We have 9 crystals that contain indium. We want one with a bulk modulus of 54.1 GPa, give or take 2.0 GPa. Each candidate is calculated separately with PBE in GPAW. Here is the volume per atom of each candidate. We know these from earlier calculations.

| candidate | structure | volume per atom (Å³) |
|---|---|---|
| ScZnInC2 | P-4m2 | 15.61 |
| Li2LaIn | Heusler | 22.66 |
| InCuTe2 | P4/mmm | 25.84 |
| In2BAsP2 | Imm2 | 21.52 |
| AlInSe3 | R32 | 23.77 |
| Ga3InAs4 | P-43m | 25.33 |
| InTe | CsCl type | 28.90 |
| Sc2AlInN4 | Cm | 11.12 |
| NaCaIn3P4 | P-43m | 26.95 |

Earlier results give us a hint for crystals that contain indium. Those with a larger volume per atom mostly have a lower bulk modulus. We let this guide the choice.

1. We start with NaCaIn3P4. The result is 47.7 GPa.
2. The value is below the target. Next comes a crystal with a smaller volume per atom: InCuTe2, at 25.84 Å³. Its result is 54.0 GPa.

That result falls inside the tolerance. The search ends here with this crystal, after two runs.